The volume per atom of Sb2S3 (Pnma) as a function of strain along [001] under uniaxial stress

We seek the strain along [001] under uniaxial stress that brings the volume per atom of Sb2S3 (Pnma) to 24.647 Å³. The tolerance is 0.020 Å³. Calculations use r2SCAN+D3(BJ) in VASP. Calculations are available only at -1.5, -0.75, 0, +0.75 and +1.5 %.

The search begins at −0.75 %, with a result of 24.369 Å³.

The value so far is too low. Since stretching a crystal usually gives it more volume, the next run uses +0.75 %. It gives 24.557 Å³.

The last two runs suggest, by a straight line, about +1.47 %. The closest setting we can use is +1.5 %. It yields 24.657 Å³.

The result lies within the tolerance. The search ends after three runs.

Below, the runs appear in the order in which they were carried out.

| strain (%) | volume per atom (Å³) |
|---|---|
| −0.75 | 24.369 |
| 0.75 | 24.557 |
| 1.5 | 24.657 |